Which pressure gives Li4MgGeO4 (C2/m) the wanted volume per atom

The question is at which pressure the volume per atom of Li4MgGeO4 (C2/m) reaches 9.098 Å³, within 0.040 Å³. I answered it with PET-OMat-S calculations in UPET. Only 0, 2.5, 5 and 7.5 GPa are available as settings for the runs.

The first run, at 0 GPa, gives 9.688 Å³.

So far the value is too high. The next setting follows from the fact that pressure lowers the volume per atom, which points to 2.5 GPa. Its result is 9.385 Å³.

The straight line through the two most recent points crosses the target at about 4.9 GPa. Running at 5 GPa, the nearest option, gives 9.121 Å³.

That result is within the tolerance of the target, which ends the search.